Among 9 crystals that contain calcium, one with a band gap of 2.54 eV, within 0.20 eV, is sought. The band gap is calculated for one candidate after another with PW91 in GPAW 26.7.0.

Values of the mean atomic mass are known for all candidates and are summarised below.

| candidate | mean atomic mass (u) |
|---|---|
| SrCaZrTiO6 (F-43m) | 36 |
| CaO (rock salt) | 28 |
| Ca2InAgO4 (P4/mmm) | 46 |
| CaZn2Ga2 (P4/nmm) | 62 |
| CaF2 (fluorite) | 26 |
| CaF2 (rutile) | 26 |
| CaF2 (Pmc2_1) | 26 |
| Sr2CaMoO6 (Fm-3m) | 41 |
| CaF2 (Pnma) | 26 |

For crystals that contain calcium, a higher mean atomic mass has mostly been found together with a smaller band gap. The next candidate is chosen on this basis.

For CaZn2Ga2, taken first, the band gap is found to be 0.00 eV. Too low a value is obtained, so the search moves to a lower mean atomic mass. For Ca2InAgO4, with 46 u, the result is 1.30 eV. Linear estimation from the last two results gives a mean atomic mass of about 31 u. The nearest remaining candidate, CaO (28 u), is calculated and gives 3.70 eV. From a linear estimate through the last two results, the target corresponds to a mean atomic mass of about 37 u. The closest remaining candidate is SrCaZrTiO6, with 36 u, which yields 2.45 eV. The target value of 2.54 eV is reached with this crystal, after four runs in total.